Tuning the strain normal to the plane of PtIr7 (Cmmm) by biaxial strain in the (010) plane

At which biaxial strain in the (010) plane does the strain normal to the plane of PtIr7 (Cmmm) reach 0.918 %, within 0.200 %? This was determined by r2SCAN calculations in VASP. Only the following settings can be computed: -2.4, -1.2, +1.2 and +2.4 %.

A first calculation at +2.4 % gives a value of -2.007 %.

The result up to this point is too low. Given that a crystal that is stretched in a plane usually gets thinner across it, the setting -1.2 % is taken next, and it gives 1.050 %.

This result is close enough to the target, within the stated tolerance, and the search ends at this point.